How the biaxial strain in the (100) plane can be chosen to give Ni4B3 (C2/c) a required in-plane stress

We wish to determine the biaxial strain in the (100) plane that brings the in-plane stress of Ni4B3 (C2/c) to -8.76 GPa, to within 0.80 GPa. The calculations are made in SIESTA with vdW-DF-C09. It should be kept in mind that runs are possible at -2, -1, +1 and +2 % and at no other settings.

To begin with, we try +1 %, and the result is 3.11 GPa. The value so far is too high. We know that more stretching needs more tensile stress, so the next setting to try is -1 %. It gives -4.56 GPa.

If we draw a straight line through the last two runs, it meets the target at roughly -2.1 %. We therefore take the nearest available setting, -2 %, and obtain -8.72 GPa. This is within the tolerance of the target, so the search ends here after three runs.

To close this part, the runs are shown once more in a single table, in the order in which they were done.

| strain (%) | in-plane stress (GPa) |
|---|---|
| 1 | 3.11 |
| -1 | -4.56 |
| -2 | -8.72 |